# Search for the pressure that gives MnCuO2 (P-1) the wanted lattice parameter b

Calculations with PBE (VASP 6.6.1) were used to establish which pressure brings the lattice parameter b of MnCuO2 (P-1) to 3.115 Å, with a tolerance of 0.005 Å. Runs are restricted to 0, 1.5, 3 and 4.5 GPa.

The first run, at 0 GPa, gives 3.183 Å. The value obtained so far is too high. Since pressure usually shortens the lattice parameters, the next run uses 1.5 GPa, which gives 3.147 Å.

Next, 3 GPa is chosen as the available setting nearest to 2.8 GPa, where a straight line through the last two results meets the target. It gives 3.114 Å. The result meets the target of 3.115 Å within the tolerance, which ends the search.